### Which pressure gives KF (rock salt) the wanted volume per atom

I looked for the pressure that brings the volume per atom of KF (rock salt) to 15.41 Å³, within 0.20 Å³, using PBEsol in Quantum ESPRESSO and trying one setting after another. The settings open to us are 0, 5, 10 and 15 GPa, and no other values can be run.

To begin with I tried 0 GPa, which gave 18.53 Å³. The value so far was too high, and since pressure lowers the volume per atom, the next setting had to lie on the side that corrects this. I chose 5 GPa, which gave 16.57 Å³. The last two runs, joined by a straight line, point to about 8.0 GPa. I ran the nearest setting available, 10 GPa, which came out at 15.39 Å³. Since this lies within the tolerance, the search was complete after three runs.

Below is the full list of those runs, kept in the order in which they were made.

```
pressure (GPa)  volume per atom (Å³)
0                              18.53
5                              16.57
10                             15.39
```